The density of ZnCdSe2 (Cm) was calculated with UPET at the PET-OMat-S level for several values of the biaxial strain in the (001) plane, until a value of 5.289 g/cm³ was reached within 0.009 g/cm³. The search is limited to the values -2.4, -1.6, -0.8 and 0 %, at which calculations can be performed.

A value of 5.229 g/cm³ resulted from the initial run at 0 %. The value obtained so far was too low. Since stretching a crystal usually lowers its density, the search moved to -1.6 %, which gave 5.318 g/cm³.

A straight line through the last two runs reaches the target at about -1.08 %. The nearest available setting, -0.8 %, gave 5.272 g/cm³. Although the target of 5.289 g/cm³ is bracketed by the results for the neighbouring settings -1.6 % and -0.8 %, both deviate from it by more than the tolerance. The best agreement is found for -0.8 %, with 5.272 g/cm³. By linear interpolation, the target would be reached at roughly -1.10 %.